The search covers 10 crystals of space group Pm-3m that contain fluorine. The goal is a Debye temperature within 9.00 K of 176.45 K, computed with PET-OMAD-S in UPET for one candidate after another.

The following table gives the mean atomic mass, already known, for each candidate.

\begin{tabular}{lr}
\hline
candidate & mean atomic mass (u) \\
\hline
Sr3CaF8 & 38 \\
Rb4Br3F & 75 \\
Cs3LiF4 & 60 \\
Ba3SrF8 & 54 \\
K4IF3 & 43 \\
Cs3RbF4 & 70 \\
KNa3F4 & 23 \\
CdPb3F8 & 74 \\
Rb4ClF3 & 54 \\
K4BrF3 & 37 \\
\hline
\end{tabular}

Among crystals of space group Pm-3m that contain fluorine, a higher mean atomic mass has mostly gone with a lower Debye temperature in earlier results, and the search uses this.

The search starts with KNa3F4, which yields 421.24 K. The result lies above the target. A crystal with a higher mean atomic mass comes next, Cs3RbF4 (70 u), and gives 180.84 K. This is the crystal the search was looking for. It took two runs.